The target is a volume per atom of 26.916 Å³ ± 0.010 Å³ for PrLuSn6 (P4/mmm). The required biaxial strain in the (001) plane is found from SevenNet-0 runs in SevenNet 0.13.0. Calculations are available only at -0.8, 0, +0.8 and +1.6 %.

We begin at -0.8 % and obtain 26.639 Å³. The result so far is too low. Given that stretching a crystal usually gives it more volume, +0.8 % is run next and yields 26.784 Å³. A straight line through the last two runs reaches the target at about +2.26 %. The nearest available setting, +1.6 %, gives 26.918 Å³. This is within tolerance, and the search ends.

The complete sequence of runs is given in the following table.

```
strain (%)  volume per atom (Å³)
-0.8                      26.639
0.8                       26.784
1.6                       26.918
```